Let us ask at what biaxial strain in the (001) plane the mean nearest-neighbour distance of Ti2IrMoSi4 (Pm) equals 2.41 Å, allowing a tolerance of 0.01 Å. The answer comes from calculations with PBE, made in the unnamed plane-wave code. Calculations are available only at the following settings: -4.5, -3, -1.5 and 0 %.

Starting at 0 %, we find 2.48 Å. It helps here to recall that stretching a crystal usually moves its atoms apart. The value obtained so far is too high, so the next run uses -1.5 %, on the side this indicates, and yields 2.45 Å. A linear estimate from the last two runs places the target near -3.5 %. We take the nearest available setting, -3 %, and obtain 2.43 Å. The last two runs, joined by a straight line, point to roughly -4.5 %. At -4.5 %, the nearest available setting, the result is 2.41 Å. This is close enough to the target, and no further run is needed.